**Finding the pressure that gives LiCu2Si (Heusler) a target elastic constant C12**

The question here is at which pressure the elastic constant C12 of LiCu2Si (Heusler) reaches 120 GPa, within 4 GPa, and we answer it with PBEsol calculations in VASP. Runs are only possible at the following settings: 0, 5, 10, 15 and 20 GPa.

A first run at 0 GPa comes out at 100 GPa. Since the extreme setting we began with gave a value that was too low, the search could only proceed in one direction. Running 5 GPa next gave 121 GPa. That is close enough to the target of 120 GPa, and no further runs are needed.